The task is to find the pressure at which GeSn2C (Pmn2_1) has a density of 6.346 g/cm³. A result within 0.010 g/cm³ counts. We use PBEsol in VASP. Keep in mind that we cannot pick any setting we like. Runs exist for 0, 1, 2 and 3 GPa and nothing else.

Run one, at 0 GPa, gives 6.259 g/cm³.

We are too low at the moment. Recall that pressure raises the density. This points us to 1 GPa, which gives 6.340 g/cm³. This is close enough to the target of 6.346 g/cm³. We stop here.